There are 14 crystals of two elements to choose from. The aim is a maximum zone-centre phonon frequency without LO shift of 915.3 cm⁻¹, within 30.0 cm⁻¹. Candidates are calculated one after the other with PBE in the unnamed plane-wave code. Each candidate's mean nearest-neighbour distance is available from earlier calculations. These values appear in the table that follows.

| candidate | mean nearest-neighbour distance (Å) |
|---|---|
| SiO2 (C222_1) | 1.62 |
| CoRh (WC type) | 2.60 |
| Al2S3 (R-3) | 2.40 |
| Si7Ge (Pmm2) | 2.37 |
| RuSn2 (rutile) | 2.62 |
| Ti3Ir (Pm-3n) | 2.58 |
| Si3N4 (I-43d) | 1.76 |
| MoSn2 (P6_222) | 2.92 |
| ZnPb (CsCl type) | 3.17 |
| Sc3Tl (Cu3Au type) | 3.21 |
| CuO (wurtzite) | 1.93 |
| Ta2Mo3 (Fmmm) | 2.73 |
| LaHg2 (P6/mmm) | 3.11 |
| Nb3Au (Pm-3n) | 2.70 |

The choice is guided by a trend. For crystals of two elements, those with a larger mean nearest-neighbour distance mostly show a lower maximum zone-centre phonon frequency without LO shift.

The starting candidate is Sc3Tl. The value obtained is 217.8 cm⁻¹.

This is too low. The next candidate should have a smaller mean nearest-neighbour distance. We take CuO, with a mean nearest-neighbour distance of 1.93 Å. It gives 478.4 cm⁻¹.

Too low. We move to a smaller mean nearest-neighbour distance and select SiO2, with 1.62 Å. There the value is 1215.3 cm⁻¹.

A straight line through the two latest results suggests a mean nearest-neighbour distance of about 1.75 Å. Since Si3N4 lies nearest, at 1.76 Å, it is calculated next. The value is 905.7 cm⁻¹.

The result matches the target of 915.3 cm⁻¹. This crystal is the one sought.